Target: a mean nearest-neighbour distance of 2.594 Å for GaInSbAs (Pmm2), within 0.002 Å, to be reached by adjusting the biaxial strain in the (100) plane. Runs use PBEsol in ABINIT. Runs are possible only at -2.4, -1.2, 0, +1.2 and +2.4 %.

Starting at 0 %: 2.582 Å. Current result too low, and stretching a crystal usually moves its atoms apart, so the search moves to +2.4 %. Result: 2.608 Å. Following a straight line through the last two runs, about +1.1 % should hit the target. At +1.2 %, the nearest setting available, the result is 2.595 Å. The search ends with this run, as the result lies within the tolerance.

Full run list, in order:

```
strain (%)  mean nearest-neighbour distance (Å)
0                                         2.582
2.4                                       2.608
1.2                                       2.595
```